The task is to find which of 12 crystals that contain antimony has a minimum optical phonon frequency of 46.6 cm⁻¹, within 3.0 cm⁻¹. We calculate the minimum optical phonon frequency one candidate at a time with PBEsol in VASP 6.6.1. For each candidate, the bulk modulus is known from earlier calculations and appears in the following table.

| candidate | structure | bulk modulus (GPa) |
|---|---|---|
| B2SbAs | P3m1 | 119 |
| InCu2Sb | P-6m2 | 92 |
| PdSbS | P2_13 | 106 |
| BaLiSb | P6_3/mmc | 33 |
| Al2In2Sb3As | Pmm2 | 51 |
| Cu3SbTe4 | I-42m | 57 |
| AlGaSbAs | Pmm2 | 60 |
| ScPdSb | half-Heusler | 112 |
| AlGa2SbAs2 | Pmn2_1 | 62 |
| AlIn4Sb5 | I-4m2 | 44 |
| NaPbSb | P4/nmm | 22 |
| Al4Sb3As | P-4m2 | 58 |

Earlier results show a trend within crystals that contain antimony. A higher bulk modulus mostly comes with a higher minimum optical phonon frequency, which points to the next candidate.

The first calculation, for B2SbAs, returns a minimum optical phonon frequency of 104.7 cm⁻¹. To bring the value down, we pick a crystal with a lower bulk modulus, AlGa2SbAs2 at 62 GPa. It gives 44.5 cm⁻¹. The result lies within the tolerance, so this is the crystal we look for, found after two runs.